We search 10 crystals of the CsCl type for an elastic constant C44 of 69.29 GPa, with a tolerance of 3.00 GPa, calculating one candidate at a time with rev-vdW-DF2 in CP2K 2026.2.

The table below lists the volume per atom of every candidate, taken from earlier calculations.

```json
[
  {"candidate": "TiOs", "volume per atom (Å³)": 14.6},
  {"candidate": "ScAg", "volume per atom (Å³)": 19.9},
  {"candidate": "YZn", "volume per atom (Å³)": 22.5},
  {"candidate": "HfRu", "volume per atom (Å³)": 16.9},
  {"candidate": "LaZn", "volume per atom (Å³)": 26.6},
  {"candidate": "ScAl", "volume per atom (Å³)": 19.1},
  {"candidate": "ScZn", "volume per atom (Å³)": 18.5},
  {"candidate": "ScCu", "volume per atom (Å³)": 16.9},
  {"candidate": "RuSi", "volume per atom (Å³)": 12.7},
  {"candidate": "AlIr", "volume per atom (Å³)": 13.6}
]
```

To guide the choice, we rely on earlier results for crystals of the CsCl type: where the volume per atom is larger, the elastic constant C44 is mostly lower. The search begins with AlIr, for which the result is 130.10 GPa. Too high. A larger volume per atom should help, so YZn is next, with a volume per atom of 22.5 Å³. It gives 43.65 GPa. A straight line through the last two results puts the target at a volume per atom of about 19.9 Å³. Of the remaining candidates, ScAg comes nearest (19.9 Å³), and it gives 45.59 GPa. The value lies below the target, and the next choice is therefore HfRu, with a smaller volume per atom of 16.9 Å³. Its result is 81.69 GPa. From a straight line through the two most recent results, we need a volume per atom of about 17.9 Å³. ScZn, with 18.5 Å³, is the closest of the remaining candidates and gives 66.77 GPa. The target of 69.29 GPa is met within the tolerance, so this is the crystal we wanted.